At what biaxial strain in its plane does the minimum direct gap of BN (single layer) equal 4.591 eV to within 0.020 eV? This is determined by PBEsol calculations in FLEUR. Only the settings -1, 0, +1 and +2 % can be computed.

A first calculation at 0 % returns 4.638 eV. Result above target, direction unknown. Second run at -1 %: 4.713 eV. A straight line through the two most recent runs puts the target at roughly +0.6 %. The next run uses +1 %, the closest possible setting, and yields 4.563 eV. None of the available settings gives a result within the tolerance of the target value. The results for 0 % and +1 %, which are neighbours, enclose 4.591 eV. The closer one belongs to +1 % and amounts to 4.563 eV. Linear interpolation places the target at about +0.6 %.